Calculations with PBEsol+D3(BJ) in GPAW 26.7.0 are used to find the thickness of a film with (11-20) faces at which the band gap of MgZnSeS (P3m1) equals 2.50 eV within 0.04 eV. The structures used here had earlier been relaxed with PBE. The available settings are 4.1, 6.1, 8.1 and 10.1 Å. No other setting can be run.

First, 10.1 Å: the run gives 2.36 eV. The search began at the limit of the available settings, and the result there was too low. With only one direction left open, the next run took 6.1 Å and returned 2.63 eV. The target lies between the results at 6.1 Å and 10.1 Å, so 8.1 Å comes next. It gives 2.52 eV. That result is within the tolerance, and the search stops after three runs.